### Crystals that contain aluminium screened for a target bulk modulus

Calculations with PW91 in GPAW are used to search 13 crystals that contain aluminium. The target is a bulk modulus of 200.1 GPa, with a tolerance of 6.0 GPa. One candidate is calculated at a time. We begin with known results. Earlier calculations provide the mean nearest-neighbour distance of each candidate, as listed below.

```
candidate           mean nearest-neighbour distance (Å)
GaAl3As4 (P-43m)                                   2.48
LuAl3 (Cu3Au type)                                 2.96
AlGaSbP (Pmm2)                                     2.49
AlP (zinc blende)                                  2.38
ScAlN2 (P4/mmm)                                    2.16
AlSb (zinc blende)                                 2.69
AlSb (wurtzite)                                    2.69
AlN (wurtzite)                                     1.90
Al4SbAs3 (P-43m)                                   2.52
GaAlAs2 (P-4m2)                                    2.48
Al3Rh (Cu3Au type)                                 2.75
LiAl3 (Cu3Au type)                                 2.85
YAlN2 (P4/mmm)                                     2.29
```

Earlier results suggest a rule that holds for crystals that contain aluminium. Where the mean nearest-neighbour distance is larger, the bulk modulus is mostly lower. We follow this rule in choosing candidates.

We begin with AlP. The result is 83.2 GPa. The value is too low. A smaller mean nearest-neighbour distance is called for, so AlN comes next (1.90 Å). The result is 196.5 GPa. This crystal meets the requirement, and the search ends.